This brief looks for the share of Sr replaced by Ba at which Sr2I2O (Ibam) has a lattice parameter b of 13.3026 Å, to within 0.0500 Å. The calculations use PBE and are run with VASP. For reference, the available settings are 0, 25, 50, 75 and 100 %, and no others.

At 0 %, the first calculation yields 13.0399 Å.

Since the first run already used the outermost setting and fell short, only one side of the range is left to try. With 25 %, the value comes out at 13.3345 Å. The result meets the target within the tolerance, which ends the search after two runs.